Problem: at which share of Bi replaced by Sc does the volume per atom of Bi2SO2 (I4/mmm) reach 14.00 Å³, within 0.20 Å³? Calculations with MACE-MPA-0 in MACE answer this. Only the following settings are available for calculation: 0, 25, 50, 75 and 100 %.

A first calculation at 0 % returns 17.88 Å³. The first run lies at a limit of the range, and its result is too high. Only one direction is left. The run at 25 % gives 17.17 Å³. Since the last step fell short, 75 % is tried next. The result is 15.08 Å³. Not yet far enough. Continuing to 100 % yields 14.05 Å³. The result lies within the tolerance, and the search stops here, after four runs.